Screening crystals that contain indium by shear modulus

Task: among 13 crystals that contain indium, find one with a shear modulus of 37.51 GPa to within 0.90 GPa. Candidates are calculated one after another with SevenNet-l3i5 in SevenNet 0.13.0.

Each candidate's mean nearest-neighbour distance is known from previous calculations and listed below.

```
candidate,structure,mean nearest-neighbour distance (Å)
Hf2In2O7,C2/m,2.0044
La2In8Co,P4/mmm,3.0758
Sc6In2O,Fm-3m,2.4358
In6Sb3AsP2,Pmm2,2.6978
Ga2In3As5,C2,2.5527
In2CO,P3m1,2.1939
In5SbAs3P,R3m,2.6719
AlGa2In2As5,R3m,2.5310
Sc2GaInS6,Cm,2.4143
HfIn2SiO7,Cm,1.8466
TiIn3N4,Pm-3m,2.2953
AlGa3In2Sb3As3,P1,2.5920
InCoAu2Bi,P3m1,2.7635
```

Earlier results for crystals that contain indium show that those with a larger mean nearest-neighbour distance mostly have a lower shear modulus, which helps pick the next candidate.

The first run is InCoAu2Bi, giving 8.47 GPa. Below target. Next is In2CO, with a smaller mean nearest-neighbour distance (2.1939 Å). Result: 37.09 GPa. That matches 37.51 GPa within the tolerance, so this is our crystal.